Finding a target density among crystals that contain chlorine

Which of 13 crystals that contain chlorine has a density of 3.77 g/cm³, within 0.10 g/cm³? The density is calculated with PET-MAD-S 1.6 in UPET, one candidate at a time. The mean atomic mass of each candidate is already known and is listed in the table below.

| candidate | mean atomic mass (u) |
|---|---|
| Cs2CdPbCl6 (Fm-3m) | 79.8 |
| CsRbSCl6 (P4_2/mmc) | 51.5 |
| PbBrCl (Cmmm) | 107.5 |
| CsRbInAgCl6 (F-43m) | 65.4 |
| YCl3 (ReO3 type) | 48.8 |
| Sr2IBrCl2 (R3m) | 75.5 |
| Na3BiSbCl9 (P3m1) | 51.3 |
| Na4BrCl3 (Pm-3m) | 34.8 |
| Ba2CuClO2 (R-3m) | 67.6 |
| K2SnI4BrCl (I4mm) | 91.1 |
| Pb2BrClF2 (P4mm) | 94.6 |
| CaCl2 (Pnnm) | 37.0 |
| SrPbCl4 (R-3m) | 72.8 |

For crystals that contain chlorine, previous results suggest a simple guide: where the mean atomic mass is higher, the density is mostly higher as well. The candidates are picked with this in mind.

The first candidate is Na4BrCl3, with a density of 2.50 g/cm³. That is too low, so the next candidate has a higher mean atomic mass: CsRbSCl6, with 51.5 u. It gives 2.96 g/cm³. The last two points, on a straight line, reach the target at a mean atomic mass near 80.9 u. The nearest candidate still untried is Cs2CdPbCl6 (79.8 u), which gives 4.07 g/cm³. A straight line through the last two results puts the target at a mean atomic mass of about 72.2 u. Of the candidates left, SrPbCl4 comes nearest (72.8 u), and it gives 4.23 g/cm³. This is a step in the wrong direction. For SrPbCl4 the mean atomic mass did not predict the result well, which shows that other factors matter too. The search goes on. Since the result lies above the target, we turn to a crystal with a lower mean atomic mass. This is CsRbInAgCl6, at 65.4 u, and it gives 3.78 g/cm³. This crystal meets the target of 3.77 g/cm³, and the search stops after five runs.